## Matching a wanted Debye temperature among crystals that contain oxygen

Here the aim is to find, among 10 crystals that contain oxygen, one with a Debye temperature of 348 K, within 10 K. The calculations use LDA in CP2K 2026.2 and cover one candidate at a time. For each candidate, the volume per atom is already known from earlier calculations. The following table gives these values.

```json
[
  {"candidate": "AsNO (I2_12_12_1)", "volume per atom (Å³)": 14.3},
  {"candidate": "YInO3 (R3c)", "volume per atom (Å³)": 13.2},
  {"candidate": "BPO4 (I-4)", "volume per atom (Å³)": 10.1},
  {"candidate": "Ca6Ge2SO (C2/m)", "volume per atom (Å³)": 23.3},
  {"candidate": "ScInCu2O4 (C2/m)", "volume per atom (Å³)": 12.9},
  {"candidate": "TiSiO4 (F-43m)", "volume per atom (Å³)": 20.1},
  {"candidate": "PNO (I2_12_12_1)", "volume per atom (Å³)": 12.1},
  {"candidate": "Al3BiO6 (R3)", "volume per atom (Å³)": 9.8},
  {"candidate": "ScGaIn2O6 (R3)", "volume per atom (Å³)": 11.4},
  {"candidate": "ZrGeO4 (Cmmm)", "volume per atom (Å³)": 10.8}
]
```

For crystals that contain oxygen, a larger volume per atom mostly goes with a lower Debye temperature. The search uses this as a guide.

The search begins with YInO3, which gives 431 K. This lies above the target. A crystal with a larger volume per atom is tried next: AsNO, at 14.3 Å³. The result is 345 K. The value is close enough to 348 K. This crystal is therefore the answer.